At which shear strain between [11-20] and [1-100] does the minimum direct gap of ZrHf2S6 (P-3m1) come to 1.42 eV, within 0.01 eV? This is answered by optB88-vdW calculations carried out in CP2K. Calculations can be carried out only at 0, +1.5, +3 and +4.5 %.

At +3 %, a value of 1.40 eV is obtained. The value is too low. To find which way to go, a run at +1.5 % is made, giving 1.46 eV. The target of 1.42 eV is bracketed by the adjacent settings +1.5 % and +3 %, neither of which is close enough. The best available result is therefore 1.40 eV, from +3 %. A straight line between the two results reaches 1.42 eV at approximately +2.5 %.